## Finding the thickness of a film with (111) faces that gives BaCl2 (fluorite) a chosen ionisation energy

The question is which thickness of a film with (111) faces brings the ionisation energy of BaCl2 (fluorite) to 7.412 eV, within 0.005 eV. Calculations with r2SCAN in VASP 6.6.1 answer it. Runs are possible only at 4.2, 8.4, 12.5 and 16.7 Å.

At 4.2 Å, the first result is 7.351 eV.

The first setting lay at the edge of the range. The resulting value was too low. The search could only continue in one direction. It continued with 8.4 Å. The value there is 7.414 eV.

The value falls inside the tolerance. The search took two runs in all.